## The density of SnS2 (CdI2 type) as a function of pressure: locating the target

For SnS2 (CdI2 type), we are looking for the pressure that gives a density of 5.14 g/cm³ within 0.03 g/cm³. Each run is a PET-OMat-S+D3(BJ) calculation in UPET. The available settings are 0, 1.5, 3, 4.5 and 6 GPa, and nothing in between can be run.

The first run, at 3 GPa, gives 4.86 g/cm³.
Our current value is too low, and pressure raises the density. That tells us which side to search, so the next setting was 4.5 GPa, giving 5.00 g/cm³.
Drawing a straight line through the last two results puts the target near 6.0 GPa. We ran the closest available setting, 6 GPa, and got 5.12 g/cm³.
We are now within the tolerance of the target, so no further runs are needed. In total the search took three runs.

Here are all the runs so far, in the order they were made.

```
pressure (GPa),density (g/cm³)
3,4.86
4.5,5.00
6,5.12
```